The aim of this search is the biaxial strain in the (0001) plane that brings the strain normal to the plane of NaLiS2 (P6_3/mmc) to 0.76 % within 0.10 %. All runs use PET-OMAD-S in UPET. For this question I am limited to the settings -3, -1.5, +1.5 and +3 %, and I cannot place runs between them.

At +1.5 % I get -0.65 %.
The value so far was too low. Since a crystal that is stretched in a plane usually gets thinner across it, I moved to -3 %, on the side this points to, and obtained 1.58 %.
From a straight line through the two most recent points, the target should be near -1.3 %. Running at -1.5 %, the closest available setting, gives 0.76 %.
With that, the target of 0.76 % is met within the tolerance, after three runs in total.